### Selection among crystals that contain antimony by band gap

Among 12 crystals that contain antimony we look for a crystal whose band gap is 0.45 eV to within 0.05 eV. Each candidate is calculated separately with PBE+D3(BJ), using VASP 6.6.1. Values of formation energy, known from earlier calculations, are as follows for each candidate.

```
candidate,structure,formation energy (eV/atom)
BiSb2S3,P3m1,-0.3242
In3Sb2P,I-4m2,-0.0307
AlGaSbAs,P3m1,-0.1976
Sb4Se3S3,Pmc2_1,-0.3215
GaSbAs2,P3m1,0.0641
CuSbSe2,Pnma,-0.1792
BiSbSe2Br2,P2_1/m,-0.6043
CuSbSe2,Pmn2_1,-0.0335
AuSbPCl,P3m1,0.0070
TaSbBr8,P2/m,-0.9298
Al4Ga2Sb3As3,Pm,-0.1895
AgSbBr4,P3m1,-0.5098
```

For crystals that contain antimony, earlier results suggest that a higher formation energy usually comes with a smaller band gap, so the choice follows that trend.

The calculation for GaSbAs2, the first candidate, gives a band gap of 0.00 eV. This is too low, so a crystal with a lower formation energy is taken next: Al4Ga2Sb3As3, with -0.1895 eV/atom. It gives 0.44 eV. Since this value is within the tolerance of the target, the crystal is the one sought, found after two runs.